The task is to find the biaxial strain in the (010) plane at which Ge2SeS (Pmn2_1) has a band gap of 0.589 eV, within 0.020 eV. Calculations with LDA in GPAW 26.7.0 provide the answer. You start from structures that were already relaxed with rev-vdW-DF2. Only the settings -1.5, -1, -0.5 and 0 % are available for runs.

A first calculation at -1 % gives 0.488 eV. That is too low, and one run does not show which way to go, so the second run uses -1.5 %. It gives 0.378 eV.

A linear estimate from the last two runs points to about -0.54 %. You take the closest setting, -0.5 %, and get 0.599 eV. The value is within the tolerance, and the search ends after three runs.